Task: find which of 12 crystals that contain gallium has a minimum optical phonon frequency of 84.84 cm⁻¹, within 3.00 cm⁻¹. Minimum optical phonon frequency is calculated one candidate at a time with HSE06 in the unnamed code.

Mean atomic mass is already known for each candidate:

```json
[
  {"candidate": "Al4GaN5", "structure": "R-3m", "mean atomic mass (u)": 25},
  {"candidate": "Ga3Cu2", "structure": "P-3m1", "mean atomic mass (u)": 67},
  {"candidate": "Sr3GaO", "structure": "Pm-3m", "mean atomic mass (u)": 70},
  {"candidate": "GaRh5P", "structure": "P4/mmm", "mean atomic mass (u)": 88},
  {"candidate": "GaNi5P", "structure": "P4/mmm", "mean atomic mass (u)": 56},
  {"candidate": "GaIn4N5", "structure": "R-3m", "mean atomic mass (u)": 60},
  {"candidate": "AlGaCu2Te4", "structure": "I-4", "mean atomic mass (u)": 92},
  {"candidate": "Ba2TaGaO6", "structure": "Fm-3m", "mean atomic mass (u)": 62},
  {"candidate": "TaNbGa2O8", "structure": "P2", "mean atomic mass (u)": 45},
  {"candidate": "Ga2SiS", "structure": "I-42d", "mean atomic mass (u)": 50},
  {"candidate": "Zn2GaAgSe4", "structure": "I-42m", "mean atomic mass (u)": 78},
  {"candidate": "Hf2GaC", "structure": "R-3m", "mean atomic mass (u)": 110}
]
```

For crystals that contain gallium, earlier results link a higher mean atomic mass to a lower minimum optical phonon frequency in most cases. This trend guides which candidate comes next. Candidate one, Sr3GaO, yields 78.25 cm⁻¹. The result is below target. Next is Ga3Cu2, with a lower mean atomic mass of 67 u, giving 83.51 cm⁻¹. With this result inside the tolerance, this crystal is the answer. The search ends.